The task was to find, by calculation with PBE in GPAW, the biaxial strain in its plane at which In2BrCl (single layer) has a film height of 3.29 Å within 0.01 Å. I should say that runs are possible at 0, +1, +2 and +3 % and at nothing in between.

The first run, at 0 %, gave 3.39 Å.

The first run was at one end of the available settings, and its result came out too high. That leaves only the settings on one side, so the next run used +2 %, which gives 3.30 Å. This result is close enough to 3.29 Å, so no further runs are needed. The search took two runs in total.